Searching crystals that contain tin for a given effective hole mass

Among 13 crystals that contain tin, the search looks for one with an effective hole mass of 1.589 mₑ (within 0.060 mₑ). Each candidate is calculated separately with PBEsol in GPAW. Listed below is the minimum direct gap for each candidate, known from calculations carried out earlier.

| candidate | structure | minimum direct gap (eV) |
|---|---|---|
| ZnSnAsP | I2_12_12_1 | 0.322 |
| HfTiSiSnO8 | Pmmm | 1.406 |
| TiSnO3 | P4mm | 2.097 |
| TiSnO3 | I4/m | 1.072 |
| RbKSn2O3 | R-3m | 0.894 |
| Sr2SnO4 | I4/mmm | 3.214 |
| Ta2Sn2Pb4O13 | Imm2 | 1.831 |
| Ba2SnS3 | P-3m1 | 1.552 |
| BaSrTiSnO6 | Pmm2 | 3.131 |
| ZnAl2SnN4 | Pm | 0.796 |
| Mg2TiSnO6 | R3 | 3.231 |
| Li2ZnSnS4 | Pc | 2.187 |
| Sn2Pb4P2O13 | Imm2 | 1.380 |

The choice of candidates is guided by earlier results for crystals that contain tin. In these, a larger minimum direct gap has mostly come with a larger effective hole mass.

For the first candidate, Sn2Pb4P2O13, the calculation gives 0.850 mₑ. That is below the target. The next candidate therefore has a larger minimum direct gap: Li2ZnSnS4, at 2.187 eV, which gives 0.718 mₑ. Contrary to the rule of thumb, Li2ZnSnS4 moved the result away from the target. The minimum direct gap alone does not decide the outcome, and the search goes on. To bring the result up, the search picks a crystal with a larger minimum direct gap: Mg2TiSnO6 (3.231 eV). It gives 1.575 mₑ. The search stops here, since this crystal is the one that was looked for.